This search concerns In2Ni3Au (P6/mmm): which biaxial strain in the (0001) plane brings its density to 10.65 g/cm³, within 0.02 g/cm³? Each run is a calculation with LDA in VASP. The runs are restricted to the settings -2.4, -1.6, -0.8 and 0 %. Intermediate values cannot be computed.

The first run, at 0 %, gives 10.53 g/cm³. As stretching a crystal usually lowers its density, and the present result is too low, the setting −1.6 % lies on the appropriate side. Its run gives 10.75 g/cm³. By a linear estimate from the last two runs, the target lies near −0.87 %. The closest available setting, −0.8 %, gives 10.64 g/cm³. This is within the tolerance, and the search ends here.